Among 14 crystals with the Heusler structure, one was sought with a Fermi velocity of 5.881 ×10⁵ m/s, within 0.400 ×10⁵ m/s. The vdW-DF-cx calculations, run in SIESTA 5.4.2, took one candidate at a time.

Previous calculations supplied the starting point, namely the volume per atom of each candidate, listed here.

```json
[
  {"candidate": "LiIn2Rh", "volume per atom (Å³)": 17.1},
  {"candidate": "AuHgPd2", "volume per atom (Å³)": 16.6},
  {"candidate": "LiIn2Pt", "volume per atom (Å³)": 17.9},
  {"candidate": "Cd2AgAu", "volume per atom (Å³)": 18.4},
  {"candidate": "Li2AgAu", "volume per atom (Å³)": 15.0},
  {"candidate": "Li2CuAs", "volume per atom (Å³)": 13.5},
  {"candidate": "AuPd2Bi", "volume per atom (Å³)": 18.2},
  {"candidate": "Li2CuP", "volume per atom (Å³)": 12.5},
  {"candidate": "InAuPd2", "volume per atom (Å³)": 16.7},
  {"candidate": "LiGa2Rh", "volume per atom (Å³)": 13.9},
  {"candidate": "LuTlCu2", "volume per atom (Å³)": 17.3},
  {"candidate": "LiAl2Rh", "volume per atom (Å³)": 13.8},
  {"candidate": "Ni2AgSn", "volume per atom (Å³)": 14.5},
  {"candidate": "Zn2AgAu", "volume per atom (Å³)": 15.3}
]
```

This rule held for crystals with the Heusler structure in earlier results: those with a larger volume per atom mostly had a higher Fermi velocity. It shaped the order of the search. The search began with LiIn2Pt, which gave 11.264 ×10⁵ m/s. Since the value was above the target, Ni2AgSn was tried next, with a smaller volume per atom of 14.5 Å³. The result was 5.930 ×10⁵ m/s. That was close enough to 5.881 ×10⁵ m/s, so this crystal was the one the search had been looking for. It took two runs.